The aim is to find, among 12 iridium-doped crystals, one with a gap between filled and empty levels of 1.068 eV, within 0.040 eV. Candidates are calculated one by one with r2SCAN in the unnamed plane-wave code. From earlier calculations, the distance to the site's neighbours values are as follows.

| candidate | crystal structure | defect | mean distance to neighbours (Å) |
|---|---|---|---|
| InP | wurtzite | Ir-doped, cell of 36 atoms | 2.287 |
| Hf3N4 | I-43d | Ir-doped, cell of 28 atoms | 2.310 |
| In2S3 | R-3c | Ir-doped, cell of 30 atoms | 2.407 |
| Ba2LaRuO6 | P-1 | Ir-doped, cell of 40 atoms | 1.967 |
| Zr3Ni3Sb4 | I-43d | Ir-doped, cell of 40 atoms | 2.720 |
| Al2Ru | Fddd | Ir-doped, cell of 48 atoms | 2.658 |
| BaNi2As2O8 | R-3 | Ir-doped, cell of 52 atoms | 1.861 |
| HfO2 | P4_2/nmc | Ir-doped, cell of 24 atoms | 2.002 |
| ZnS | P6_3mc | Ir-doped, cell of 48 atoms | 2.361 |
| CdS | zinc blende | Ir-doped, cell of 32 atoms | 2.376 |
| RuP4 | P-1 | Ir-doped, cell of 30 atoms | 2.396 |
| TaNO | C2/m | Ir-doped, cell of 36 atoms | 2.001 |

Among iridium-doped crystals, a larger distance to the site's neighbours mostly goes with a smaller gap between filled and empty levels, according to earlier results. The search uses this.

For Ir-doped TaNO, the first candidate, the gap between filled and empty levels comes out as 0.642 eV. The result falls short of the target. Next is a crystal with a smaller distance to the site's neighbours, Ir-doped BaNi2As2O8 (1.861 Å), which gives 1.040 eV. This is the crystal sought, and the search ends.